At which biaxial strain in the (0001) plane does the mean nearest-neighbour distance of AlIn6As2P5 (R3m) reach 2.5135 Å, within 0.0020 Å? Calculations with PBEsol in VASP 6.6.1 answer this. Runs are possible only at -1.5, 0, +1.5 and +3 %.

First run: 0 %, giving 2.5286 Å. So far the result is too high. Because stretching a crystal usually moves its atoms apart, the search turns to -1.5 %. The run there gives 2.5130 Å. This falls within the tolerance, so the search for 2.5135 Å ends with two runs.